# Finding a wanted mean nearest-neighbour distance among crystals of space group I-4m2 that contain carbon

We search 10 crystals of space group I-4m2 that contain carbon for one with a mean nearest-neighbour distance of 2.085 Å, within 0.020 Å. Each candidate is calculated in turn with PET-OMAD-S in UPET. The mean atomic mass is already known for every candidate and is listed below.

<table>
<tr><th>candidate</th><th>mean atomic mass (u)</th></tr>
<tr><td>W2Si3C5</td><td>51.20</td></tr>
<tr><td>La2H2C</td><td>58.37</td></tr>
<tr><td>ZrTa3Si4C8</td><td>52.66</td></tr>
<tr><td>Ge2Sn3C</td><td>85.57</td></tr>
<tr><td>Y2H2C</td><td>38.37</td></tr>
<tr><td>TiMoC</td><td>51.94</td></tr>
<tr><td>Si2GeSnC2</td><td>45.26</td></tr>
<tr><td>Hf2Ti2CN</td><td>79.79</td></tr>
<tr><td>ZrZnAgC2</td><td>57.70</td></tr>
<tr><td>Sc2H2C</td><td>20.79</td></tr>
</table>

The choice is guided by a trend seen in earlier results for crystals of space group I-4m2 that contain carbon: a higher mean atomic mass mostly means a larger mean nearest-neighbour distance.

For TiMoC, the first candidate, the mean nearest-neighbour distance is 2.039 Å.

Since the value is too low, we move to ZrZnAgC2, which has a higher mean atomic mass (57.70 u). The result is 2.089 Å.

This crystal is the one we were looking for.